## Finding a target elastic constant C12 among crystals of space group P6_3/mmc that contain lead

The question is which of 10 crystals of space group P6_3/mmc that contain lead has an elastic constant C12 of 43.28 GPa, within 2.00 GPa. The elastic constant C12 is calculated for one candidate at a time with PET-OMat-S in UPET. Values of mean nearest-neighbour distance, known for each candidate from previous calculations, are summarised in the following table.

```
candidate	mean nearest-neighbour distance (Å)
Nb2PbC	2.4321
Mg2PtPb	2.7375
GdInPb	3.2063
Na2SnPb	3.1660
GdAgPb	3.0230
Li2InPb	2.9392
ZrCuPb	2.8121
MnCoPb	2.6438
GdHgPb	3.1520
La2Pb	3.3729
```

Earlier results for crystals of space group P6_3/mmc that contain lead show that those with a larger mean nearest-neighbour distance mostly have a lower elastic constant C12. This was used to guide the choice of candidates. The search is started with Li2InPb. Its elastic constant C12 is found to be 48.46 GPa. Since the value is too high, a larger mean nearest-neighbour distance is looked for. GdAgPb (3.0230 Å) is chosen and gives 43.70 GPa. This crystal matches the target of 43.28 GPa within the tolerance and is taken as the result of the search.